## Matching a target density of states near the Fermi level among crystals that contain niobium

Among 13 crystals that contain niobium, we look for a crystal whose density of states near the Fermi level equals 0.57 states/eV per atom within 0.03 states/eV per atom. Each candidate is calculated in turn with rev-vdW-DF2 in CP2K.

We collect the volume per atom of the candidates, taken from earlier calculations, in the following table.

```
candidate   structure  volume per atom (Å³)
NbAl         I4_1/amd                  17.0
NbTeS             R3m                  23.5
NbPtTe2Se2         Pm                  24.9
NbMo2          I4/mmm                  16.5
NbO2             R-3m                  11.9
NbWSe2S2         P3m1                  20.2
NbWTe2Se2       P-6m2                  24.3
NbWSe2S2           Cm                  20.0
NbSbAs2F2       P-6m2                  18.2
TiNbCN         P4/mmm                  10.5
NbAl6W         P4/mmm                  15.5
NbGaTe2Se2      P-6m2                  24.9
Zr2Ti2NbN5       C2/m                  10.9
```

We rely on earlier results for crystals that contain niobium, in which a larger volume per atom mostly accompanies a higher density of states near the Fermi level, to select among the candidates. For NbTeS, the first candidate, we obtain a density of states near the Fermi level of 1.06 states/eV per atom. To bring the value down, we select NbAl6W, whose volume per atom of 15.5 Å³ is smaller, and obtain 0.44 states/eV per atom. The straight line through the last two results meets the target at a volume per atom of about 17.2 Å³, so NbAl, with 17.0 Å³, comes next. It gives 0.56 states/eV per atom. With this result, the search finds the crystal that matches the target of 0.57 states/eV per atom.